Finding a crystal with a given mean nearest-neighbour distance among crystals that contain arsenic

The goal is a mean nearest-neighbour distance of 2.60 Å, within 0.03 Å, among 11 crystals that contain arsenic. Each candidate is calculated in turn, using PBE+D3(BJ) in GPAW.

The table below lists the mean atomic mass of each candidate, which is already known.

\begin{tabular}{lrr}
\hline
candidate & structure & mean atomic mass (u) \\
\hline
Hf2As2IBr & Pmm2 & 118.94 \\
Al3AsP2 & P3m1 & 36.30 \\
ZrTiAs2Br2 & P2/m & 74.79 \\
VAsCl & P3m1 & 53.77 \\
RhAsI & P3m1 & 101.58 \\
AlBSbAs & Pmm2 & 58.62 \\
Al2SbAs & Pmn2\_1 & 62.66 \\
TaSbAs2Cl2 & P-6m2 & 87.24 \\
Sb3As5O12 & P1 & 46.59 \\
Al3B3As2N4 & P3m1 & 26.60 \\
Al3SbAs2 & Imm2 & 58.76 \\
\hline
\end{tabular}

Guiding the search is a trend seen earlier in crystals that contain arsenic, whose members with a higher mean atomic mass mostly show a larger mean nearest-neighbour distance.

First up is Al2SbAs: 2.51 Å.

With the result too low, we turn to ZrTiAs2Br2, which has a higher mean atomic mass (74.79 u). Result: 2.59 Å.

The search is therefore over: this crystal meets 2.60 Å.